The strain along [0001] under uniaxial stress at which the band gap of AlBN2 (P3m1) attains 5.31 eV, within 0.03 eV, was located by means of mBJ calculations in VASP 6.6.1. The structures were not relaxed in this step but had already been optimised with PBEsol. Runs are available at -1.2, 0, +1.2 and +2.4 % and at no other settings.

The first calculation, at 0 %, gave 5.66 eV.

The value is too high, and one point alone does not indicate the direction of the trend. A second run at +2.4 % gave 5.32 eV. The result is within the tolerance, and no further runs were needed. In total the search took two runs.